Among 14 crystals with the rock-salt structure, we look for a lattice parameter a of 5.5350 Å within 0.0800 Å. Candidates are run one after another with PBEsol+D3(BJ) in VASP.

The candidates and their known mean atomic masses are as follows.

| candidate | mean atomic mass (u) |
|---|---|
| BaS | 84.70 |
| LaSb | 130.34 |
| PbTe | 167.40 |
| PbS | 119.63 |
| HfB | 94.65 |
| TlS | 118.22 |
| CdS | 72.23 |
| NbC | 52.46 |
| WC | 97.93 |
| CdO | 64.20 |
| HgTe | 164.09 |
| PbSe | 143.09 |
| InAs | 94.87 |
| SnTe | 123.16 |

For crystals with the rock-salt structure, earlier results mostly pair a higher mean atomic mass with a larger lattice parameter a. Candidates are picked with this in mind. We start with NbC, which gives 4.4154 Å. The value lies below the target. Next is InAs, whose mean atomic mass of 94.87 u is higher, and it gives 5.5861 Å. The search is therefore over: this crystal meets 5.5350 Å.